The aim is to find the strain along [100] under uniaxial stress at which the mean nearest-neighbour distance of TiAlCoPt (Pmmm) comes to 2.5950 Å, within 0.0009 Å, using PBEsol calculations in VASP 6.6.1. Calculations can be carried out only at the following settings: -2, -1, 0, +1 and +2 %.

The search starts at 0 %, which gives 2.5992 Å.

It is known that stretching a crystal usually moves its atoms apart. With the current value too high, the search moves to -1 %, and the run returns 2.5950 Å.

This meets the target of 2.5950 Å within the tolerance, and no further runs are needed after two runs.